In this example we search among 12 crystals of space group P-3m1. The goal is a density of 5.94 g/cm³, within 0.10 g/cm³. We run PBE+D3(BJ) calculations in GPAW 26.7.0, one candidate after another.

Here are the candidates with their mean atomic mass. These values are known in advance.

```
candidate,mean atomic mass (u)
PtSnSe4,105
Ga2SeS2,57
TiSb2H2O6,35
Zn2Sb2Te5,112
TaSn2S6,68
Hf5Se4S6,93
ZrHfSe4,98
ZrSn3Se8,90
LiMo3S6,49
VSnTe4,113
Ta3Br8,107
VSn2Se6,85
```

Earlier results for crystals of space group P-3m1 show a trend. Those with a higher mean atomic mass mostly have a higher density. We use this to guide our choice.

We start with TiSb2H2O6. The calculation gives 4.06 g/cm³.

This falls short of the target. Next we look for a higher mean atomic mass. We take VSn2Se6, whose mean atomic mass is 85 u. It yields 6.03 g/cm³.

With 6.03 g/cm³, VSn2Se6 is within the tolerance. So VSn2Se6 is our result. The search needed two runs.